Goal: a volume per atom of 24.009 Å³ (tolerance 0.040 Å³) for Si2Ge3Sn (I-4m2), by adjusting the biaxial strain in the (001) plane. Method: PBEsol in VASP. My runs are restricted to a fixed set of settings, namely 0, +1, +2 and +3 %.

The first run, at 0 %, gave 23.440 Å³. The value so far is too low. Since stretching a crystal usually gives it more volume, I moved to +1 %, which gave 23.716 Å³. From a straight line through the last two runs I expected the target near +2.1 %. The run at +2 %, the nearest setting, gave 23.982 Å³. The result lies within the tolerance of the target, so no further runs are needed.